The goal is the pressure at which AuBiH4 (Cmmm) has a volume per atom of 13.1 Å³, to within 0.1 Å³. Runs use optB88-vdW in SIESTA 5.4.2. Runs are restricted to 0, 1, 2 and 3 GPa, and no other settings can be requested.

Starting at 3 GPa, the result is 12.6 Å³.

Pressure lowers the volume per atom. With the value so far too low, the search continues at 1 GPa, which yields 13.1 Å³.

The result lies within the tolerance, and the search ends after two runs.